Using LDA in the unnamed code, we calculate the density of states at the Fermi level of candidates from a set of 10 crystals that contain selenium, one at a time, until one lies within 0.03 states/eV per atom of 0.82 states/eV per atom. For each candidate, the volume per atom is known from previous calculations:

| candidate | structure | volume per atom (Å³) |
|---|---|---|
| TiVPb2Se6 | Pmm2 | 24.651 |
| CoSb6Se2 | P-62m | 23.068 |
| Ta2Te3Se | P3m1 | 23.719 |
| Ta2SeS3 | P3m1 | 18.490 |
| GaBiTeSe2 | R3m | 25.053 |
| NbPtSe2S2 | P2/m | 19.908 |
| GaInTeSe2 | R3m | 23.888 |
| ScGaTeSe2 | R3m | 22.892 |
| Ta2SeO3 | P3m1 | 13.815 |
| GaAsTeSe2 | R3m | 22.543 |

For crystals that contain selenium, earlier results suggest that the volume per atom and the density of states at the Fermi level move in opposite directions: a larger volume per atom mostly means a lower density of states at the Fermi level. The choice of candidate follows this rule.

First we calculate TiVPb2Se6 and get 0.30 states/eV per atom. To bring the result up, we choose NbPtSe2S2, whose volume per atom of 19.908 Å³ is smaller. Its result is 0.71 states/eV per atom. Fitting a straight line to the last two results gives a volume per atom of about 18.635 Å³. The best match left is Ta2SeS3 (18.490 Å³), which comes out at 0.79 states/eV per atom. That matches the target within the tolerance, and the search ends with this crystal.